Out of 11 crystals that contain oxygen, we want the one with an effective electron mass of 0.30 mₑ, within 0.02 mₑ. Calculations use LDA in GPAW and treat one candidate at a time. We did not relax the structures again, since they had already been relaxed with r2SCAN.

Previous calculations have already given the band gap of all candidates, summarised below.

| candidate | structure | band gap (eV) |
|---|---|---|
| TiSiO4 | F-43m | 3.90 |
| Si3SnO8 | P3m1 | 3.15 |
| BaLi2O2 | I4_1/amd | 2.73 |
| MgGe2O5 | P-1 | 2.57 |
| Na6SbAsO8 | P23 | 2.56 |
| Cd4SiSnO8 | P2/m | 0.58 |
| NaLaHfSnO6 | I-4 | 3.98 |
| ScInBi2O6 | R3 | 2.86 |
| NaH3SeO5 | Cc | 3.79 |
| ScAlGa2O6 | R3 | 3.61 |
| MgHfIn2O6 | P-3m1 | 1.41 |

Previous results for crystals that contain oxygen indicate that the effective electron mass is mostly larger when the band gap is larger. That helps us choose among the candidates.

1. The first candidate is ScInBi2O6, and its effective electron mass comes out as 0.76 mₑ.
2. That is too high, so the next candidate has a smaller band gap: Na6SbAsO8, with 2.56 eV. It gives 0.43 mₑ.
3. The value exceeds the target, so MgHfIn2O6, with a smaller band gap of 1.41 eV, comes next and gives 0.30 mₑ.

We have found the crystal we were looking for, after three runs.